Selecting a crystal from crystals of space group P6_3mc that contain sulfur by its density

To find which of 11 crystals of space group P6_3mc that contain sulfur reaches a density of 7.2 g/cm³ within 0.2 g/cm³, the candidates are calculated in turn with SevenNet-l3i5 in SevenNet.

The search is guided by the mean atomic mass, which is known for each candidate and listed here.

| candidate | mean atomic mass (u) |
|---|---|
| Mg2SeS | 39.9 |
| MgS | 28.2 |
| Zn2SeS | 60.4 |
| CuCSN | 30.4 |
| Zn3SeS2 | 56.5 |
| MgCd2S3 | 57.6 |
| CuS | 47.8 |
| CdS | 72.2 |
| ZnS | 48.7 |
| Hg2SeS | 128.1 |
| HgS | 116.3 |

Among crystals of space group P6_3mc that contain sulfur, a higher mean atomic mass has mostly gone with a higher density in earlier results. This trend guides the choice of candidates.

1. The first candidate is ZnS, with a calculated density of 4.0 g/cm³.
2. Because the value is too low, the search turns to HgS, which has a higher mean atomic mass (116.3 u). The calculation gives 7.1 g/cm³.

This crystal is the one that was looked for, so the search ends here.